The target was a mean nearest-neighbour distance of 2.0185 Å for MgZn2O3 (Cmc2_1), within 0.0020 Å, reached by varying the biaxial strain in the (001) plane. The calculations used PBE in VASP. Runs were possible only at -3, -1.5, 0, +1.5 and +3 %.

The search started at 0 %, which gave 1.9934 Å.

The value so far was too low. Since stretching a crystal usually moves its atoms apart, the next run used +3 %, which gave 2.0192 Å.

This was within the tolerance, and the search for 2.0185 Å ended after two runs.

The runs, interpolated, gave about +2.92 % as the setting for exactly 2.0185 Å.